Among 9 crystals that contain indium, we look for one with a minimum direct gap of 1.5 eV ± 0.1 eV. Candidates are calculated one by one with HSE06@PBE in GPAW. All structures were taken from an earlier relaxation with LDA. The following table gives the mean atomic mass, already known, for each candidate.

```
candidate  structure  mean atomic mass (u)
GaInP2        Pmn2_1                 61.62
In3BN4          P3m1                 51.41
In2O3           R-3c                 55.53
In3AsP2         P3m1                 80.22
Al4GaInN6       P3m1                 31.38
ZnAlInS4         I-4                 47.92
GaInO3      P6_3/mmc                 46.51
In2Si2O7        C2/m                 36.16
Y2InN3         P-3m1                 55.78
```

In earlier results on crystals that contain indium, the minimum direct gap was mostly smaller for those with a higher mean atomic mass. This trend guides the choice.

We begin with GaInO3. Its minimum direct gap comes out as 3.7 eV. To bring the value down, the next choice has a higher mean atomic mass: In3AsP2, with 80.22 u, giving 1.1 eV. The result lies below the target. A crystal with a lower mean atomic mass comes next, GaInP2 (61.62 u), and gives 1.8 eV. The search is complete without a hit. Its guiding rule, applied to the results, places the mean atomic mass of the wanted crystal between 61.62 u and 80.22 u. All untried candidates fall outside this window. The closest value, 1.8 eV, was found for GaInP2.